**Searching films that contain phosphorus for a chosen work function**

The question is which of 12 films that contain phosphorus has a work function of 5.2 eV, within 0.1 eV. The work function is calculated for one candidate at a time with PBEsol in the unnamed plane-wave code. The table below lists one value per candidate. That value is the mean nearest-neighbour distance, taken from earlier calculations.

| candidate | crystal structure | film | mean nearest-neighbour distance (Å) |
|---|---|---|---|
| CuPSe(001) | Pnma | 10.7 Å | 2.2188 |
| NiBiP(100) | Pca2_1 | 9.0 Å | 2.3627 |
| Mn2P(10-10) | P-62m | 5.2 Å | 2.2681 |
| MnP(100) | Pnma | 7.7 Å | 2.2558 |
| Ni6Ge2P(10-10) | P-62m | 10.6 Å | 2.2642 |
| Mo3P2C(10-10) | R32 | 6.2 Å | 2.2046 |
| VP(11-20) | NiAs type | 12.4 Å | 2.3238 |
| NbNi4P2(001) | P4_2/mnm | 3.5 Å | 2.2898 |
| TiWPC(11-20) | R3m | 7.8 Å | 2.1627 |
| ThAgPO(100) | P4/nmm | 5.9 Å | 2.3899 |
| Li2AuP(0001) | P6_3/mmc | 3.9 Å | 2.4614 |
| TaNbP2(010) | Pc | 18.7 Å | 2.4854 |

For films that contain phosphorus, the mean nearest-neighbour distance and the work function tend to move in opposite directions. A larger mean nearest-neighbour distance usually means a smaller work function. The search uses this pattern.

The search starts with MnP(100). The result is 4.9 eV.

A result that is too low calls for a smaller mean nearest-neighbour distance. The candidate CuPSe(001) has 2.2188 Å. It yields 5.1 eV.

This crystal meets the target of 5.2 eV. The search ends here.